Finding the pressure that gives NaN3 (R-3m) a chosen lattice parameter a

We look for the pressure that brings the lattice parameter a of NaN3 (R-3m) to 3.54 Å within 0.02 Å, calculating with PET-OMAD-S in UPET 0.3.1. Within this protocol, a run can be made at each of 0, 1.5, 3 and 6 GPa, and at no setting outside this list.

Starting at 0 GPa, the result is 3.65 Å. So far the result is too high. It is known that pressure usually shortens the lattice parameters. The search therefore continues with 3 GPa, and the calculation returns 3.45 Å.

Assuming a straight-line dependence through the last two runs, the target would be met at about 1.7 GPa. At 1.5 GPa, the nearest available setting, the result is 3.54 Å. The result lies close enough to the target of 3.54 Å, and the search stops after three runs.

To close the protocol, the runs are listed below in the same order in which they were made.

```
pressure (GPa)  a (Å)
0                3.65
3                3.45
1.5              3.54
```